Locating a required maximum zone-centre phonon frequency without LO shift among crystals that contain tellurium

Among 12 crystals that contain tellurium, a crystal with a maximum zone-centre phonon frequency without LO shift of 316.47 cm⁻¹, within 10.00 cm⁻¹, is sought. Candidates are calculated one after another with PET-MAD-S 1.6, using UPET 0.3.1. The candidates are listed below together with their mean atomic mass, which is known in advance.

```
candidate    structure  mean atomic mass (u)
MgPb4Te3Se2      I-4m2                139.38
KTlTe             Pnma                123.69
MgSnTeC            R3m                 70.66
CaAlInTe2S2         C2                 71.60
Zn6Te5Se         P-3m1                 92.44
V3Cu2TeS6        P-62m                 49.99
ZnPb3Te3Se         R3m                143.59
Mg2Hg3Te4Se       Imm2                123.98
ZnCd3Te4            Pm                114.13
Zn5PbTe5Se        P3m1                104.26
MgZn3Te2Se2       P3m1                 79.20
ZnHg3Te4          Amm2                147.19
```

Earlier results show a trend for crystals that contain tellurium: those with a higher mean atomic mass mostly have a lower maximum zone-centre phonon frequency without LO shift. Candidates are chosen with this in mind.

The first crystal taken up is Zn6Te5Se, and its maximum zone-centre phonon frequency without LO shift is found to be 158.50 cm⁻¹.

This is below the target, so a crystal with a lower mean atomic mass is taken next. The choice is V3Cu2TeS6, whose mean atomic mass is 49.99 u, and it gives 474.50 cm⁻¹.

From the last two results, a straight line gives a mean atomic mass of about 71.22 u as the estimate for the target. The candidate closest to it among those remaining is CaAlInTe2S2 (71.60 u), for which the calculation gives 454.37 cm⁻¹.

Because the result lies above the target, the choice falls on a crystal with a higher mean atomic mass, namely MgZn3Te2Se2 (79.20 u). The calculated value is 323.34 cm⁻¹.

This lies within the tolerance, and the crystal is accordingly the one being looked for.